### Crystals of space group Cm that contain arsenic: selection by longitudinal speed of sound

Objective: a longitudinal speed of sound of 4.201 km/s ± 0.080 km/s among 14 crystals of space group Cm that contain arsenic. Method: MACE-MPA-0 in MACE 0.3.16, one candidate per run.

The known mean atomic mass of each candidate is listed below.

```json
[
  {"candidate": "In3SbAs2", "mean atomic mass (u)": 103},
  {"candidate": "AlGa2In2SbAs4", "mean atomic mass (u)": 82},
  {"candidate": "Al6Sb5As", "mean atomic mass (u)": 70},
  {"candidate": "TaNb3Sb2As2", "mean atomic mass (u)": 107},
  {"candidate": "B6Sb5As", "mean atomic mass (u)": 62},
  {"candidate": "GaIn2AsP2", "mean atomic mass (u)": 73},
  {"candidate": "In6Sb5As", "mean atomic mass (u)": 114},
  {"candidate": "AlGa2In2Sb2As3", "mean atomic mass (u)": 86},
  {"candidate": "Al3Ga4As7", "mean atomic mass (u)": 63},
  {"candidate": "AlGa4SbAs4", "mean atomic mass (u)": 73},
  {"candidate": "Al3AsP2", "mean atomic mass (u)": 36},
  {"candidate": "GaIn5As6", "mean atomic mass (u)": 91},
  {"candidate": "GaB5Sb3As3", "mean atomic mass (u)": 59},
  {"candidate": "Ga6Sb5As", "mean atomic mass (u)": 92}
]
```

For crystals of space group Cm that contain arsenic, earlier results link a higher mean atomic mass to a mostly lower longitudinal speed of sound. The next candidate is chosen on that basis. First candidate: Al6Sb5As. Calculated longitudinal speed of sound: 4.676 km/s. This is too high, so a crystal with a higher mean atomic mass is next: AlGa2In2SbAs4, with 82 u. It gives 4.205 km/s. The search ends here with this crystal. Total: two runs.